Exercise: find the pressure for which the Poisson's ratio of InN (wurtzite) equals 0.3281 to within 0.0020. We use PBEsol, as implemented in Quantum ESPRESSO. The calculations are limited to the settings 0, 1.5, 3 and 4.5 GPa.

At 0 GPa, the calculation gives 0.3243.

A first result below the target at the outermost setting leaves only one direction open. The search therefore turns to 1.5 GPa and finds 0.3334. We cannot hit 0.3281 with any available setting. The two neighbours 0 GPa and 1.5 GPa bracket it, but both fall outside the tolerance. The closer one is 0 GPa, which gives 0.3243. By linear interpolation, the target corresponds to about 0.6 GPa.